The task was to find which of 10 films with (11-20) faces had a minimum direct gap of 2.697 eV, within 0.100 eV. The minimum direct gap was calculated with r2SCAN+D3(BJ)-ATM in the unnamed plane-wave code for one candidate at a time. We started from the mean nearest-neighbour distance of the candidates, which earlier calculations had already provided, as given below.

```
candidate         crystal structure    film  mean nearest-neighbour distance (Å)
In4AsP3(11-20)                 P3m1   6.3 Å                               2.5377
Y2O3(11-20)                   P-3m1   5.5 Å                               2.1803
Ca2NCl(11-20)                  R-3m  10.9 Å                               2.4408
Li2TaNbO6(11-20)                R-3  10.3 Å                               1.8830
AlInSbAs(11-20)                P3m1   6.6 Å                               2.5345
KBrO3(11-20)                    R3m  14.8 Å                               1.8883
KCaCO3F(11-20)                P-6m2   5.2 Å                               1.7686
GaInF6(11-20)                   R-3  12.9 Å                               1.8880
CuScO2(11-20)                  R-3m   4.8 Å                               1.8675
AlGaInP3(11-20)                P3m1   5.9 Å                               2.3636
```

Previous results for films with (11-20) faces pointed to a smaller minimum direct gap in those with a larger mean nearest-neighbour distance, and this served as the guide for the search. Li2TaNbO6(11-20) was taken first, and its minimum direct gap came out at 3.692 eV. The result was above the target, and we moved to a larger mean nearest-neighbour distance with Y2O3(11-20) (2.1803 Å), which gave 2.760 eV. This crystal met the requirement, and no further candidates were checked.